### Setting the in-plane stress of NbReSe2S2 (P-6m2) by varying the biaxial strain in the (0001) plane

We look for the biaxial strain in the (0001) plane that brings the in-plane stress of NbReSe2S2 (P-6m2) to 6.456 GPa, allowing a tolerance of 0.700 GPa. The calculations use r2SCAN+D3(BJ) in VASP 6.6.1. Since calculations could be done at -3, -1.5, +1.5 and +3 % only, the question must be answered among these values.

We begin at -1.5 % and obtain -3.764 GPa. +1.5 % is the next choice: the value is too low, and more stretching needs more tensile stress. It yields 3.538 GPa. A linear estimate based on the last two results gives about +2.7 %. The closest setting available is +3 %, and there the result is 6.827 GPa. This meets the target: at +3 % the result is 6.827 GPa, after three runs in all.